**Screening crystals that contain selenium for a target bulk modulus**

This search looks for a bulk modulus of 31.1 GPa, within 1.0 GPa, among 11 crystals that contain selenium. Each candidate is calculated in turn, using rev-vdW-DF2 in VASP 6.6.1. Earlier calculations give the volume per atom of every candidate. The values are listed below.

| candidate | volume per atom (Å³) |
|---|---|
| CdSe (rock salt) | 23.2 |
| ZrSnSe2S2 (Pm) | 24.6 |
| As2Te2Se (R-3m) | 26.6 |
| WSeS (R3m) | 19.2 |
| AlInSe2 (Cm) | 27.3 |
| NbPtSe2S2 (P3m1) | 20.5 |
| Ge2SeS (Pmn2_1) | 22.2 |
| RuSe2 (CdI2 type) | 19.4 |
| In2SeS (R3m) | 28.2 |
| PtSe2 (CdI2 type) | 20.6 |
| WMoSe2S2 (P-6m2) | 19.2 |

Among crystals that contain selenium, a larger volume per atom mostly goes with a lower bulk modulus. Earlier results show this, and the search uses it.

We start with WSeS. It gives 55.1 GPa.

The result is above the target. Next is ZrSnSe2S2, whose volume per atom is larger, at 24.6 Å³. It gives 30.9 GPa.

This crystal meets the target of 31.1 GPa. The search ends here.